We look for the biaxial strain in the (0001) plane at which the density of Sn3SeS5 (P3m1) reaches 4.877 g/cm³, within 0.006 g/cm³, using PBE+D3(BJ) in GPAW 26.7.0. The available settings are -2.25, -1.5, -0.75 and 0 %, and runs are limited to these.

Starting at 0 %, the calculation yields 4.793 g/cm³. It is known that stretching a crystal usually lowers its density. As the current value is too low, the search moves to -0.75 % and obtains 4.833 g/cm³.

The linear estimate from the last two runs is about -1.57 %. At -1.5 %, the nearest setting available, the result is 4.876 g/cm³. That is close enough to the target of 4.877 g/cm³, and the search stops here.

All runs, in the sequence in which they were carried out, are collected here.

```
strain (%)  density (g/cm³)
0                     4.793
-0.75                 4.833
-1.5                  4.876
```